## Reaching a target lattice parameter a in SiO2 (Cc) by varying the pressure

At which pressure does the lattice parameter a of SiO2 (Cc) come to 4.82 Å, within 0.02 Å? This is determined here by calculations with PET-OMAD-S, carried out in UPET. Runs can be performed at 0, 3, 6 and 9 GPa, and at no settings in between.

The search begins at 0 GPa, with a result of 5.08 Å.

At this point the result is too high. It is known that pressure usually shortens the lattice parameters. This points the search toward 6 GPa, where the value is 4.82 Å. This is within the tolerance of the target, so the search ends here.